Which of 11 silicon-doped crystals has a substitution energy of 1.34 eV, within 0.09 eV? Candidates are run in turn with PET-OMat-S in UPET 0.3.1. Starting point: change in volume per atom per candidate, from earlier calculations.

| candidate | crystal structure | defect | change in volume (%) |
|---|---|---|---|
| Hf3Ru3As2P | P-6 | Si-doped, cell of 27 atoms | −0.614 |
| GaInCu2Se4 | I-4 | Si-doped, cell of 32 atoms | −0.129 |
| Cu3SbS4 | I-42m | Si-doped, cell of 32 atoms | −2.848 |
| GaIn2Sb3 | P3m1 | Si-doped, cell of 24 atoms | −1.728 |
| Ge | diamond | Si-doped, cell of 32 atoms | −0.604 |
| ZnS | P6_3mc | Si-doped, cell of 48 atoms | 0.685 |
| CdGeAs2 | I-42d | Si-doped, cell of 32 atoms | −0.525 |
| GaAlAs2 | P-4m2 | Si-doped, cell of 32 atoms | −0.087 |
| AlGa2In2Sb5 | Imm2 | Si-doped, cell of 30 atoms | 0.035 |
| NaLiGaH2 | I4mm | Si-doped, cell of 25 atoms | −0.702 |
| In2SbP | P3m1 | Si-doped, +0.5% biaxial strain in the (0001) plane, cell of 36 atoms | −0.625 |

The choice of candidates follows a trend seen earlier for silicon-doped crystals. Where the change in volume per atom is larger, the substitution energy is mostly higher as well.

Run 1: Si-doped In2SbP, 0.66 eV. Since the result is below target, Si-doped GaInCu2Se4 is chosen for its larger change in volume per atom of −0.129 %. It gives 1.35 eV. The value agrees with 1.34 eV within tolerance, which identifies this crystal as the one being searched for.